## Control of volume per atom in Ge (diamond) by isotropic strain

Problem: determine the isotropic strain that gives Ge (diamond) a volume per atom of 24.25 Å³ ± 0.10 Å³. Method: r2SCAN, as run in the unnamed plane-wave code. Calculations are available only at the following settings: 0, +0.5, +1, +1.5, +2, +2.5 and +3 %.

Starting at 0 %, the calculation gives 22.84 Å³.

So far the value is too low. It is known that a stretched lattice has more volume per atom. The search therefore moves to +1 %, with the result 23.53 Å³.

From a linear estimate based on the last two runs, the target should be reached at roughly +2.04 %. The nearest available setting is +2 %, so the next run is made there. It gives 24.24 Å³.

This meets the target of 24.25 Å³ within the tolerance. The search is complete.